The search concerns which of 13 crystals of space group I-42m has a formation energy of -3.07 eV/atom to within 0.10 eV/atom. Candidates are evaluated one by one using SevenNet-0 in SevenNet 0.13.0.

Values of the mean nearest-neighbour distance from earlier calculations are given below for all candidates.

```
candidate   mean nearest-neighbour distance (Å)
Zn2InAgS4                                2.4175
NaLaRu2O6                                2.0895
FeCu2SnS4                                2.3224
ZnAg2SiS4                                2.2904
NaLaHf2O6                                2.1756
Mg2GaAgS4                                2.3853
Zn2InAgTe4                               2.7285
Cu2HgSnSe4                               2.4980
KScHf2O6                                 2.1580
Hf2InAgO6                                2.1515
KAg2AsO4                                 2.0492
ZrHf2GeO8                                1.9559
ZrHf2TiSe8                               2.6177
```

Candidates are selected on the basis that, for crystals of space group I-42m, earlier results mostly link a larger mean nearest-neighbour distance with a higher formation energy.

1. The first candidate, NaLaRu2O6, yields a formation energy of -1.71 eV/atom.
2. The result lies above the target, and the next candidate is therefore ZrHf2GeO8, whose mean nearest-neighbour distance is smaller at 1.9559 Å. A value of -3.05 eV/atom is obtained.

With this value, the target of -3.07 eV/atom is reached, and this crystal was taken as the answer after two runs.